## The formation energy of crystals of space group P-6m2 and a search for a target value

Our candidates are 8 crystals of space group P-6m2. The goal is a formation energy of −0.28 eV/atom, within 0.05 eV/atom. Each calculation uses PBE in VASP and covers one crystal. For each candidate we already know the mean atomic mass. The table lists it.

\begin{tabular}{lr}
\hline
candidate & mean atomic mass (u) \\
\hline
CoRu2Mo & 89.3 \\
W2SiC & 101.9 \\
LuYIr6B2C2 & 121.9 \\
CaCo6As4 & 63.0 \\
BaNaZn2Ge2 & 72.7 \\
Cs6AsP & 112.9 \\
MgSnO2 & 43.8 \\
Nb2VN3 & 46.5 \\
\hline
\end{tabular}

Earlier results for crystals of space group P-6m2 link the two properties: a higher mean atomic mass mostly comes with a higher formation energy. This holds for crystals of space group P-6m2, and we use it to guide the choice.

1. Our first calculation is for W2SiC. It gives 0.00 eV/atom.
2. We are above the target. So we look for a lower mean atomic mass. CoRu2Mo, at 89.3 u, gives 0.13 eV/atom.
3. This is further from the target than before, even though CoRu2Mo was chosen by the rule of thumb. Clearly the mean atomic mass is not the only thing that matters. We keep going. We are above the target. So we look for a lower mean atomic mass. CaCo6As4, at 63.0 u, gives −0.39 eV/atom.
4. Draw a straight line through the last two results. It reaches the target near a mean atomic mass of 68.6 u. The closest remaining candidate is BaNaZn2Ge2 (72.7 u), and it gives −0.25 eV/atom.

The calculation for BaNaZn2Ge2 gives −0.25 eV/atom, which meets the target. The search took four runs.